# Screening films that contain oxygen for a chosen band gap

Let's find a crystal among 9 films that contain oxygen whose band gap is 2.6 eV, within 0.1 eV. We run SIESTA with PBEsol+D3 on one candidate at a time. Here is the mean nearest-neighbour distance for each candidate, known from earlier calculations:

```
candidate      crystal structure    film  mean nearest-neighbour distance (Å)
K2Zn6O7(110)            P4_2/mnm   7.7 Å                                2.003
In2Ge2O7(110)               C2/m   5.3 Å                                1.849
In2O3(0001)                 R-3c   4.8 Å                                2.049
ZnO(110)             zinc blende   8.1 Å                                1.921
LaAuO2(11-20)               R-3m   7.8 Å                                2.073
Zn2CdO3(100)              Cmc2_1  10.1 Å                                1.962
Si2N2O(010)               Cmc2_1   8.3 Å                                1.658
CdO(11-20)              wurtzite   9.1 Å                                2.153
GeO2(0001)                P3_121   9.4 Å                                1.766
```

To choose the next candidate, we lean on earlier results for films that contain oxygen, which show that those with a larger mean nearest-neighbour distance mostly have a smaller band gap.

We begin with Si2N2O(010). The calculation gives 3.0 eV. The result exceeds the target, so a larger mean nearest-neighbour distance is needed. GeO2(0001) has 1.766 Å and gives 2.6 eV. This is the one, so we stop the search here.